For Te (P3_121), the share of Te replaced by Se that gives a mean nearest-neighbour distance of 2.67 Å, within 0.02 Å, is sought with PBE calculations in VASP. The search is limited to runs at 0, 33.3, 66.7, 83.3 and 100 %.

Starting at 66.7 % gives 2.52 Å. That is too low, and one run does not show which way to go. A second run at 0 % gives 2.89 Å. A linear estimate from the last two runs puts the target near 40 %. The closest setting, 33.3 %, yields 2.68 Å. That is close enough to 2.67 Å, within tolerance, so no further run is made.

All runs, in the order made:

| share replaced (%) | mean nearest-neighbour distance (Å) |
|---|---|
| 66.7 | 2.52 |
| 0 | 2.89 |
| 33.3 | 2.68 |